At which pressure does Co3RuSi8 (C2/m) reach a density of 5.38 g/cm³, within 0.01 g/cm³? We answer this with PBEsol calculations in Quantum ESPRESSO. Any run has to use one of 0, 1.5, 3, 4.5 and 6 GPa.

First, at 0 GPa: 5.33 g/cm³. Next comes 1.5 GPa, chosen because pressure raises the density and the value so far is too low. This run gives 5.37 g/cm³. The target of 5.38 g/cm³ is thus met within the tolerance after two runs.